### Which pressure gives RbK2BiCl6 (Fm-3m) the wanted band gap

The target was a band gap of 3.67 eV for RbK2BiCl6 (Fm-3m), within 0.02 eV, reached by varying the pressure. The calculations used PBEsol in VASP. Runs were possible only at 0, 1.5, 3 and 4.5 GPa.

Run 1 was made at 0 GPa and gave 3.78 eV. Since the opening run sat at the edge of the available settings and came out too high, only one direction was left to search. 1.5 GPa followed and returned 3.66 eV. The result fell inside the tolerance, so no further runs were made. The search took two runs.